**Memo: density requirement and candidate selection among crystals of space group Cmmm that contain selenium**

Target: a density of 6.440 g/cm³, within 0.200 g/cm³, among 11 crystals of space group Cmmm that contain selenium. Each candidate is calculated in turn with r2SCAN in VASP 6.6.1.

Listed below is the mean atomic mass of each candidate, known in advance.

| candidate | mean atomic mass (u) |
|---|---|
| Ta3WSe8 | 113.20 |
| HfTiSe4 | 90.37 |
| ZrHfSe4 | 97.60 |
| Al4TeSeO4 | 37.85 |
| GaIn3Se4 | 91.26 |
| Hg6Te5Se | 160.04 |
| Zn6Te5Se | 92.44 |
| Ta2Se5 | 108.11 |
| Ge4TeSe3 | 81.88 |
| Hg4TeSe3 | 145.86 |
| In4TeSeO4 | 72.98 |

Among crystals of space group Cmmm that contain selenium, a higher mean atomic mass has mostly gone with a higher density in earlier results, and the search uses this as a guide.

The first candidate is GaIn3Se4, and its density comes out as 6.200 g/cm³.

That is too low, so a crystal with a higher mean atomic mass is next: ZrHfSe4, with a mean atomic mass of 97.60 u. It gives 6.168 g/cm³.

ZrHfSe4 goes against the rule of thumb, showing that mean atomic mass does not fully determine the result. Further candidates follow. Since the result falls short, Ta2Se5 is chosen for its higher mean atomic mass of 108.11 u. Result: 6.321 g/cm³.

That matches the target of 6.440 g/cm³, and the search ends after three runs.